Among 16 crystals of space group C2/c, which one reaches a band gap of 0.97 eV, within 0.20 eV? Calculations with LAK in VASP 6.6.1 go through them one at a time. Before these calculations, the crystal structures were relaxed with PBEsol. Already known for all candidates is the mean atomic mass, listed below.

```
candidate	mean atomic mass (u)
Ag2GeO2	64
CoNiRuGe6	73
Zn2Te3O8	49
SrC2S2N2	29
LiAuO2	59
ZrHf3N4	85
Ba2TeO5	60
Sn2TeO5	56
AlIn2N3	50
Ge2SnO6	40
MgGeO3	29
AuSn2Sb2	136
Pb2TeSe5	117
NaNiTe2	84
AgSe	93
NaNiSe2	60
```

For crystals of space group C2/c, earlier data suggest the mean atomic mass and the band gap mostly move in opposite directions: a higher mean atomic mass usually means a smaller band gap. This steers the search.

The first candidate is LiAuO2, with a band gap of 1.71 eV.

The result is above the target. Moving to a higher mean atomic mass, we try CoNiRuGe6 (73 u), which gives 0.00 eV.

A straight line through the last two results puts the target at a mean atomic mass of about 65 u. Of the crystals left, Ag2GeO2 comes nearest, at 64 u, and gives 1.68 eV.

The results so far, together with the search rule, narrow the wanted mean atomic mass to between 64 u and 73 u. Unfortunately, no candidate left to try falls there, so the search ends here. The closest value we saw was 1.68 eV, for Ag2GeO2.